**A chosen volume per atom for MnFe2CoB2 (Cm), reached by varying the biaxial strain in the (001) plane**

The target for MnFe2CoB2 (Cm) is a volume per atom of 9.075 Å³, within 0.020 Å³. The setting to find is the biaxial strain in the (001) plane, and SevenNet-0 calculations in SevenNet are used for it. Keep in mind that runs are restricted to -1.6, -0.8, 0, +0.8 and +1.6 %.

At 0 %, the result is 8.888 Å³. We are too low at the moment. Since stretching a crystal usually gives it more volume, +0.8 % is the sensible next step. It comes out at 8.981 Å³.

The last two runs, joined by a straight line, point to about +1.61 %. So the next run is at +1.6 %, the nearest setting available, and it gives 9.075 Å³. That matches 9.075 Å³ within the tolerance, so no more runs are needed.